### Screening crystals of space group Imm2 for a set value of formation energy

The goal is a crystal with a formation energy of -1.353 eV/atom, within 0.100 eV/atom, from among 12 crystals of space group Imm2. Each candidate is computed separately using PBEsol in VASP 6.6.1.

Earlier calculations give the volume per atom for every candidate. The values are as follows.

```
candidate  volume per atom (Å³)
NaTi2O4                  11.983
In3P2N                   21.620
Ge3C2                    13.550
Ga3SbAs2                 24.525
Si4GePb                  23.178
Ga2InAsP2                22.541
LuYIn2O6                 13.193
BaSi6N8                  11.984
Co3NiRh                  11.146
Ga2In3P5                 23.143
LaTiAl2O6                10.106
GaInCu2O4                12.294
```

The choice is guided by earlier results for crystals of space group Imm2. In these, a larger volume per atom mostly accompanies a higher formation energy.

Starting with Si4GePb, the result is 0.218 eV/atom. To bring the value down, a candidate with a smaller volume per atom is taken: Ge3C2, at 13.550 Å³. The result is 0.475 eV/atom. Ge3C2 does not follow the expected trend, since its result lies further from the target. The volume per atom is not the only influence. The search is continued. A value above the target calls for a smaller volume per atom. The choice is LaTiAl2O6, whose volume per atom is 10.106 Å³, and its result is -3.095 eV/atom. The last two results, taken on a straight line, point to a volume per atom near 11.787 Å³. The next candidate is therefore NaTi2O4, at 11.983 Å³, which gives -2.783 eV/atom. Since the value is too low, the search moves to a larger volume per atom. GaInCu2O4, with 12.294 Å³, gives -1.271 eV/atom. This is the crystal sought. The search ends after five runs.